Calculations with PBEsol in GPAW 26.7.0 determine the share of Bi replaced by As at which Mg3Bi2 (C2/m) has a density of 3.59 g/cm³, to within 0.10 g/cm³. The available settings are limited to 0, 25, 50, 75 and 100 %.

Starting at 25 %, the calculation gives 5.44 g/cm³.
Above target, direction not yet known. A second run at 0 % yields 5.93 g/cm³.
Moving the other way, to 50 %, gives 4.86 g/cm³.
Right direction, too short a step. The next run, at 100 %, gives 3.52 g/cm³.
This is within tolerance. The search ends.